## Screening cadmium-doped crystals for a target change in volume per atom

We search 10 cadmium-doped crystals for a change in volume per atom of -0.5 %. The tolerance is 0.1 %. Candidates are calculated one after the other with PBE in VASP 6.6.1. The table lists the distance to the site's neighbours of each candidate, taken from earlier calculations.

| candidate | crystal structure | defect | mean distance to neighbours (Å) |
|---|---|---|---|
| Ga2In2SbAs3 | Pm | Cd-doped, cell of 32 atoms | 2.70 |
| GaInAsN | R3m | Cd-doped, cell of 28 atoms | 2.38 |
| Al3Ga2SbAs4 | R3m | Cd-doped, cell of 30 atoms | 2.64 |
| Al3NiCu | P3m1 | Cd-doped, cell of 30 atoms | 2.76 |
| ScAl2InO6 | R3 | Cd-doped, cell of 40 atoms | 2.24 |
| GaAlP2 | P3m1 | Cd-doped, cell of 36 atoms | 2.53 |
| YSc2N3 | C2/m | Cd-doped, cell of 24 atoms | 2.45 |
| Na2BiSbO6 | R3 | Cd-doped, cell of 40 atoms | 2.43 |
| NaAu2 | cubic Laves | Cd-doped, cell of 24 atoms | 3.31 |
| MgCO3 | R-3c | Cd-doped, cell of 40 atoms | 2.30 |

Earlier results for cadmium-doped crystals show that a larger distance to the site's neighbours mostly goes with a smaller change in volume per atom. This guides the choice. A first calculation, for Cd-doped Al3Ga2SbAs4, gives 1.0 %. Too high, so a crystal with a larger distance to the site's neighbours is tried: Cd-doped Ga2In2SbAs3, at 2.70 Å, which gives -0.5 %. This crystal is the one sought, and the search stops.